**Ba2TaBiO6 (Fm-3m): strain along [111] under uniaxial stress needed for a chosen mean nearest-neighbour distance**

Goal: find the strain along [111] under uniaxial stress at which the mean nearest-neighbour distance of Ba2TaBiO6 (Fm-3m) reaches 2.214 Å, within 0.001 Å. Calculations with PBEsol in Quantum ESPRESSO answer this. The settings open to us are limited to 0, +1, +2 and +3 %.

At +3 % the result is 2.209 Å.

The first run used an extreme setting and gave a value that is too low, so only settings on one side remain. Next is +1 %, which gives 2.218 Å.

A linear estimate from the last two runs points to about +1.9 %. The closest available setting, +2 %, gives 2.214 Å.

The search ends with this run, as the result lies within the tolerance.